### Solution: the biaxial strain in the (110) plane needed for a given effective hole mass of TiO2 (rutile)

We look for the biaxial strain in the (110) plane that brings the effective hole mass of TiO2 (rutile) to 3.7 mₑ, allowing a deviation of 0.1 mₑ. Each run uses PBE in GPAW. We are restricted to runs at -1.2, 0, +1.2 and +2.4 %.

A first run is made at 0 %, and it gives 3.4 mₑ. Since the result is too low and one point alone does not give a direction, a second run follows at +2.4 %. The result is 3.0 mₑ.

A straight line through the last two runs reaches the target at about -1.8 %. The nearest available setting is -1.2 %, which gives 3.7 mₑ. No more runs are needed, since this result is within the tolerance of the target.